### Which share of Sn replaced by Ge gives SnO2 (I4_1/amd) the right mean nearest-neighbour distance

We want to find the share of Sn replaced by Ge at which SnO2 (I4_1/amd) has a mean nearest-neighbour distance of 1.9130 Å, give or take 0.0090 Å. To get there, we run rigid-ion Morse in LAMMPS 22 Jul 2025. We can only run it at 0, 25, 50, 75 and 100 %, so those are the settings to pick from.

Starting at 100 %, we get 1.8553 Å. Too low on the first try, and that was at the end of the range, so there is nothing further in that direction. We go to 75 %, which comes out at 1.8592 Å.

The last step helped but fell short. Going on to 25 %, we get 1.9539 Å. The linear estimate from the last two runs puts the target at about 47 %. At 50 %, the nearest option, we get 1.9098 Å. This result meets the target within the tolerance, and with four runs made, we're finished.

The table below lists every run described so far, in the order it was made.

| share replaced (%) | mean nearest-neighbour distance (Å) |
|---|---|
| 100 | 1.8553 |
| 75 | 1.8592 |
| 25 | 1.9539 |
| 50 | 1.9098 |